## A search among crystals that contain magnesium for a chosen formation energy

Calculations with PBE in VASP 6.6.1 were made one candidate at a time to find which of 9 crystals that contain magnesium had a formation energy of -0.610 eV/atom, with a tolerance of 0.050 eV/atom. Values of the mean nearest-neighbour distance, known for each candidate from earlier work, are given in the table below.

```
candidate  structure  mean nearest-neighbour distance (Å)
MgZnCd2O4       Pmmm                               2.2835
Mg2PdPt      Heusler                               2.7496
Mg3HgSeS3       P3m1                               2.5065
MgSn3Se4       Pm-3m                               2.9774
MgZn3O4           Pc                               1.9930
BaMg2Sb2       P-3m1                               3.0455
MgVP2       P6_3/mmc                               2.4842
MgZn4CdO6       P3m1                               2.0076
MgZn3O4           Cc                               1.9924
```

Earlier results for crystals that contain magnesium had shown that those with a larger mean nearest-neighbour distance mostly had a higher formation energy, and this guided the choice. The first crystal calculated was MgZn4CdO6. Its formation energy came out at -1.546 eV/atom. This was too low, so a crystal with a larger mean nearest-neighbour distance was taken next: Mg2PdPt, whose mean nearest-neighbour distance was 2.7496 Å. It gave -0.798 eV/atom. A straight line through the last two results put the target at a mean nearest-neighbour distance of about 2.9361 Å. Of the candidates left, MgSn3Se4 came nearest, at 2.9774 Å, and it gave -0.577 eV/atom. It was thus the crystal that had been looked for, with a result matching the target of -0.610 eV/atom.